Among 10 crystals of space group R3m, a crystal is sought whose effective electron mass is 0.127 mₑ ± 0.010 mₑ. Candidates are calculated one by one with PBE+D3(BJ) in CP2K 2026.2.

The table lists the minimum direct gap of each candidate as obtained in earlier calculations.

<table>
<tr><th>candidate</th><th>minimum direct gap (eV)</th></tr>
<tr><td>MgZn2Cd2S5</td><td>1.424</td></tr>
<tr><td>GaInSe2</td><td>0.318</td></tr>
<tr><td>GaAlAs2</td><td>0.840</td></tr>
<tr><td>LuAgPF</td><td>0.848</td></tr>
<tr><td>BiSbTe2S</td><td>0.339</td></tr>
<tr><td>GaInP2</td><td>0.622</td></tr>
<tr><td>GaAlP2</td><td>1.897</td></tr>
<tr><td>Al4AsP3</td><td>2.268</td></tr>
<tr><td>GaAlN2</td><td>2.652</td></tr>
<tr><td>GaAlSb2</td><td>0.339</td></tr>
</table>

Earlier results for crystals of space group R3m show that those with a larger minimum direct gap mostly have a larger effective electron mass. This guides the choice of the next candidate. Run 1: GaAlP2, 0.321 mₑ. Since the value lies above the target, MgZn2Cd2S5 is chosen for its smaller minimum direct gap of 1.424 eV. It yields 0.161 mₑ. The value is above the target, which calls for a smaller minimum direct gap. LuAgPF, at 0.848 eV, gives 1.134 mₑ. The result for LuAgPF does not follow the rule of thumb and moves away from the target. The minimum direct gap alone does not govern the outcome. The search continues. Since the value lies above the target, BiSbTe2S is chosen for its smaller minimum direct gap of 0.339 eV. It yields 0.132 mₑ. This is the crystal sought. The search is complete after four runs.